**Finding a crystal with a chosen maximum gap near the Fermi level among point defects in crystals that contain silicon**

Calculations with PBEsol in the unnamed plane-wave code are used to find which of 12 point defects in crystals that contain silicon reaches a maximum gap near the Fermi level of 1.99 eV, within 0.10 eV. We go through the candidates one by one. For every candidate, the distance to the site's neighbours is already known from earlier calculations. Here they are.

| candidate | crystal structure | defect | mean distance to neighbours (Å) |
|---|---|---|---|
| TiNiSi | half-Heusler | Co-doped, cell of 24 atoms | 2.3711 |
| Si2SnO6 | C2 | In-doped, cell of 36 atoms | 2.0236 |
| ZnCu2SiS4 | Pmn2_1 | In-doped, cell of 32 atoms | 2.6244 |
| SnSiO4 | C222_1 | Sb-doped, cell of 24 atoms | 1.9868 |
| Ca3SiO | Imma | S-doped, cell of 30 atoms | 2.5713 |
| Si3N4 | P6_3/m | Pt-doped, cell of 42 atoms | 1.9956 |
| Si2N2O | Cmc2_1 | H-doped, cell of 60 atoms | 1.7199 |
| Si2Ge3SnN8 | R3m | Sb-doped, cell of 28 atoms | 2.1032 |
| Mg2SiO4 | P-3m1 | 3.12% N | 1.7372 |
| MnSiN2 | Pna2_1 | In-doped, cell of 32 atoms | 2.1019 |
| Si4SnC5 | Cm | Al-doped, cell of 50 atoms | 2.0175 |
| SiGeO4 | P2_1 | N-doped, cell of 24 atoms | 1.7730 |

For point defects in crystals that contain silicon, earlier results suggest a pattern. Where the distance to the site's neighbours is larger, the maximum gap near the Fermi level is mostly smaller. We let this guide the search.

First in line is Co-doped TiNiSi. The calculated maximum gap near the Fermi level is 0.80 eV. The value is below the target. We therefore choose In-doped Si2SnO6, which has a smaller distance to the site's neighbours of 2.0236 Å, and obtain 3.21 eV. A straight line through the last two results puts the target at a distance to the site's neighbours of about 2.1995 Å. Of the crystals left, Sb-doped Si2Ge3SnN8 comes nearest, with 2.1032 Å. It gives 1.94 eV. Sb-doped Si2Ge3SnN8 meets the target with 1.94 eV. The search ends after three runs.